The aim is to find the biaxial strain in the (001) plane at which ZrTiPb2O6 (Pmm2) has a mean nearest-neighbour distance of 2.0399 Å to within 0.0008 Å. Each run is a PBEsol calculation in VASP. No settings other than -1.6, -0.8, 0, +0.8 and +1.6 % can be run.

Starting from 0 % gives 2.0361 Å.

The search moves to +0.8 %, because the value is too low and stretching a crystal usually moves its atoms apart. The result there is 2.0395 Å. That matches the target of 2.0399 Å within the tolerance, and the search stops here.